We seek the biaxial strain in the (0001) plane at which the density of TiNbAlC (P-3m1) reaches 5.281 g/cm³ within 0.008 g/cm³, using calculations with PBEsol in VASP. Runs exist for -0.75, 0, +0.75 and +1.5 % and for no other setting.

A first run at 0 % gives 5.334 g/cm³.

The value so far is too high. Since stretching a crystal usually lowers its density, the next setting is +1.5 %, which gives 5.224 g/cm³.

A linear estimate from the last two runs puts the target at about +0.72 %. The nearest setting available is +0.75 %, which gives 5.279 g/cm³.

This is within tolerance of the target, and the search ends.

Below, each run is listed in the order in which it was carried out.

| strain (%) | density (g/cm³) |
|---|---|
| 0 | 5.334 |
| 1.5 | 5.224 |
| 0.75 | 5.279 |